## Target ionisation energy of Sb2SeS2 (single layer): scan over biaxial strain in its plane

The task was to find the biaxial strain in its plane at which the ionisation energy of Sb2SeS2 (single layer) reached 5.48 eV, within 0.01 eV. This was answered with calculations using r2SCAN in VASP 6.6.1. Runs could be carried out only at -1.5, 0, +1.5 and +3 %.

The search began with a run at 0 % and a result of 5.43 eV. The value was below the target. Since a single run gave no direction, we tried -1.5 % next, which gave 5.37 eV.

A straight line through the last two runs reached the target at about +1.3 %. The nearest available setting was +1.5 %, which gave 5.48 eV. With this result inside the tolerance, the search was complete after three runs.